Strain along [010] under uniaxial stress required for a target mean nearest-neighbour distance in FeCoNiPt (Pmmm)

The question here is at which strain along [010] under uniaxial stress the mean nearest-neighbour distance of FeCoNiPt (Pmmm) reaches 2.549 Å, within 0.001 Å. Calculations with PBEsol in VASP 6.6.1 are used to answer it. Runs are possible at 0, +0.5, +1 and +1.5 % and at no other setting.

A first run at 0 % gives 2.543 Å. The value so far is too low. Since stretching a crystal usually moves its atoms apart, the next run moves to +0.5 %, which gives 2.546 Å. A straight line through the last two runs reaches the target at about +1.00 %. The nearest available setting is +1 %, which gives 2.550 Å. That result is close enough to 2.549 Å, and the search stops.